Finding the strain along [1-100] under uniaxial stress that gives WN (WC type) a chosen uniaxial stress

For WN (WC type), a uniaxial stress of −5.00 GPa is targeted, with a tolerance of 0.50 GPa. The strain along [1-100] under uniaxial stress is varied, and each setting is calculated with SevenNet-0 in SevenNet 0.13.0. The calculations are available only at the following settings: -1.6, -0.8, +0.8 and +1.6 %.

The search begins at +0.8 %, which gives 2.39 GPa.

The last result was too high. The correction follows from the fact that more stretching needs more tensile stress. The next run was made at −1.6 %. This gave −5.30 GPa. This value is within the tolerance. The search ends after two runs.